This section looks for one among 12 hafnium vacancies with a defect formation energy of 6.2 eV, within 0.5 eV. Candidates are calculated one at a time with MACE-MPA-0 in MACE. Below, the outward shift of the neighbours of each candidate is given. All values stem from earlier calculations.

```
candidate   crystal structure                                              defect  mean outward shift of neighbours (Å)
ZrHfO4                   Cmmm                        Hf vacancy, cell of 23 atoms                                   0.4
HfTiS4                     Pc                        Hf vacancy, cell of 23 atoms                                   0.2
HfGe2                    Cmcm                        Hf vacancy, cell of 29 atoms                                  -0.1
ZrHf3CN3                 I4mm  Hf vacancy (next to 2 C and 4 N), cell of 31 atoms                                   0.1
HfS2                        –                 Hf vacancy, sheet, cell of 35 atoms                                   0.1
Hf2NbN3                  Immm                        Hf vacancy, cell of 29 atoms                                   0.1
Hf3Ti2NbN6               Amm2          Hf vacancy (site 3 of 3), cell of 23 atoms                                   0.1
Hf3P2                    Pnma          Hf vacancy (site 1 of 3), cell of 39 atoms                                   0.0
Hf2GeSnO8                Pmmm          Hf vacancy (site 2 of 3), cell of 23 atoms                                   0.1
ZrHfC2                   R-3m                        Hf vacancy, cell of 27 atoms                                   0.1
Hf6Al2CN                 C2/m  Hf vacancy (next to 1 C and 1 N), cell of 29 atoms                                   0.1
ZrHfCN                   P3m1                        Hf vacancy, cell of 35 atoms                                   0.1
```

Earlier work on hafnium vacancies gives a rule. A larger outward shift of the neighbours mostly means a higher defect formation energy. The search follows this rule.

The first candidate is the Hf vacancy in Hf6Al2CN. Its defect formation energy comes out as 3.4 eV. The value is too low. So the search moves to a larger outward shift of the neighbours. The next candidate is the Hf vacancy in HfTiS4 (0.2 Å), which gives 6.0 eV. So this crystal meets the target of 6.2 eV. The search stops.